At which share of Se replaced by Te does the lattice parameter c of Zn2CdSe3 (P3m1) reach 10.27 Å, within 0.04 Å? Calculations with PBE in VASP answer this. Calculations can be done at 0, 33.3, 66.7 and 100 % and at no other setting.

At 100 %, the first run gives 11.01 Å.

A value that is too high at the outermost setting leaves a single direction open. The search therefore continues with 66.7 % and obtains 10.78 Å.

Since the last step fell short, the next run goes further, to 33.3 %, and gives 10.49 Å.

A straight line through the two latest results crosses the target near 8 %. The closest available setting is 0 %, and it yields 10.26 Å.

The result lies close enough to 10.27 Å, so the search stops after four runs.

For reference, the runs are listed below in the sequence in which they were performed.

| share replaced (%) | c (Å) |
|---|---|
| 100 | 11.01 |
| 66.7 | 10.78 |
| 33.3 | 10.49 |
| 0 | 10.26 |